We look for the biaxial strain in the (10-10) plane at which Pt5Rh2Ru7 (P3m1) has a density of 15.540 g/cm³. A deviation of up to 0.020 g/cm³ is accepted. Each run is a PBEsol calculation with VASP 6.6.1. The list of possible settings is fixed: 0, +0.8, +1.6 and +2.4 %. Runs at other settings are not possible.

Starting point: +1.6 %. This gives 15.693 g/cm³. The search stands at a value that is too high. It is known that stretching a crystal usually lowers its density. Following that, the next setting is +2.4 %. It gives 15.536 g/cm³. This matches 15.540 g/cm³ within the tolerance. No further runs are needed. For exactly 15.540 g/cm³, interpolation gives a setting of about +2.380 %.